At which strain along [010] under uniaxial stress does Ge2SeS (P2_1/m) reach a uniaxial stress of -0.49 GPa, within 0.09 GPa? We determine this by rev-vdW-DF2 calculations with VASP. No settings other than -1.5, -0.75, +0.75 and +1.5 % can be used for a run.

The first run, at -1.5 %, gives -0.91 GPa.

Known from physics: more stretching needs more tensile stress. With the current value too low, the search moves to +0.75 % and obtains 0.38 GPa.

A straight line through the last two runs reaches the target at about -0.77 %. The nearest available setting is -0.75 %, which gives -0.45 GPa.

With this, the target of -0.49 GPa is met within the tolerance, and the search stops.